At what biaxial strain in the (001) plane does the density of Si4GeSn3 (P2) come to 4.286 g/cm³, within a tolerance of 0.008 g/cm³? This is settled by calculations at the PBE level in the unnamed code. Calculations are, however, available only at -3, -2, -1 and 0 %, so the answer must be drawn from these settings alone.

Starting at -3 %, one obtains 4.442 g/cm³. -1 % is the setting taken next. The reasoning is straightforward: the value is at present too high, and stretching a crystal usually lowers its density. At -1 % the calculation gives 4.334 g/cm³. Taking the last two results to lie on a straight line gives an estimate of about -0.1 %, and the run is made at the nearest available setting, 0 %. It gives 4.283 g/cm³. The target of 4.286 g/cm³ is thereby met to within the tolerance, and the search stops here.

The table that follows sets out all of these runs in the sequence in which they were performed.

<table>
<tr><th>strain (%)</th><th>density (g/cm³)</th></tr>
<tr><td>-3</td><td>4.442</td></tr>
<tr><td>-1</td><td>4.334</td></tr>
<tr><td>0</td><td>4.283</td></tr>
</table>